**Finding the pressure for a set density in AuSn (NiAs type)**

Runs with PBEsol in VASP determine the pressure at which AuSn (NiAs type) has a density of 12.08 g/cm³, within 0.02 g/cm³. Only the settings 0, 1, 2 and 4 GPa are available for this search.

A first run at 1 GPa returns 11.75 g/cm³. The current value is too low. It is known that pressure raises the density. This points the search to 4 GPa, and the run there gives 12.09 g/cm³. This meets the target of 12.08 g/cm³ within the tolerance, so no further run follows.